## Finding the pressure that gives MgCd2S3 (P6_3mc) a target minimum direct gap

Calculations with r2SCAN in VASP are used to find out at which pressure the minimum direct gap of MgCd2S3 (P6_3mc) equals 2.13 eV, to within 0.01 eV. Only the settings 0, 1.5, 3, 4.5 and 6 GPa can be computed.

Starting at 6 GPa, the calculation returns 2.35 eV. Because the first run was made at an extreme setting and came out too high, every remaining choice lies on one side of it. The workflow therefore moves to 3 GPa, and this run returns 2.26 eV. From the last two runs, a linear estimate puts the target at about -1.3 GPa. The run is made at 0 GPa, the nearest available setting, and gives 2.13 eV. With this result inside the tolerance, the workflow stops, having used three runs in total.